Which of 10 films with (110) faces has an ionisation energy of 3.8 eV, within 0.1 eV? To find out, we calculate the ionisation energy of one candidate after another with PBE in CP2K. The crystal structures used here had been relaxed beforehand with PBEsol. The following table lists the band gap of each candidate, taken from earlier calculations.

```
candidate         crystal structure             film  band gap (eV)
NaCl(110)                 rock salt           11.9 Å          4.324
NaI(110)                  rock salt           11.3 Å          3.186
Pb5TeS4(110)                   I4/m           13.4 Å          0.822
HfSiO4(110)                   F-43m            5.8 Å          0.856
HgTe(110)               zinc blende            4.6 Å          1.388
AlN(110)                  rock salt           21.5 Å          1.288
Cs2TiBr2Cl4(110)               Imm2           18.0 Å          1.719
HfSnS4(110)                    Imma           10.2 Å          1.119
HfC(110)                zinc blende            3.5 Å          0.641
SiGe(110)               zinc blende  7.9 Å, H-capped          1.368
```

For films with (110) faces, previous results indicate that the ionisation energy is mostly higher where the band gap is larger. This trend is used to choose candidates.

We start with HgTe(110), which gives 4.9 eV.

This is too high, so a crystal with a smaller band gap is next: Pb5TeS4(110), whose band gap is 0.822 eV. It gives 4.3 eV.

The result lies above the target. We therefore move to a smaller band gap and calculate HfC(110) (0.641 eV), which yields 3.8 eV.

This crystal therefore meets the requirement, which completes the search.